Target: a density of 3.857 g/cm³ within 0.090 g/cm³ for LiZnAs (half-Heusler). Variable: share of Zn replaced by Mg. Calculations: PBEsol, VASP 6.6.1. The admissible settings are 0, 25, 50, 75 and 100 %, and no others.

First result, at 75 %, is 3.425 g/cm³. The result falls short of the target. To find the direction, a second run is made at 50 %, giving 3.853 g/cm³. The result lies within the tolerance around the target 3.857 g/cm³. The search stops after two runs.